The question here is at which biaxial strain in the (001) plane the volume per atom of PdP2 (C2/c) reaches 16.56 Å³, within 0.01 Å³. Calculations with PBEsol in VASP are used to answer it. Calculations are available only at the following settings: 0, +0.5, +1 and +1.5 %.

The search opens with a run at +0.5 %, which gives 16.48 Å³. With the result too low, we can rely on a simple physical fact: stretching a crystal usually gives it more volume. The setting that this suggests next is +1.5 %, and it gives 16.64 Å³.

From a linear estimate based on the last two runs, the target should be reached near +1.00 %. The closest setting we can use is +1 %, and it yields 16.56 Å³. This is within the tolerance, so the search ends here after three runs.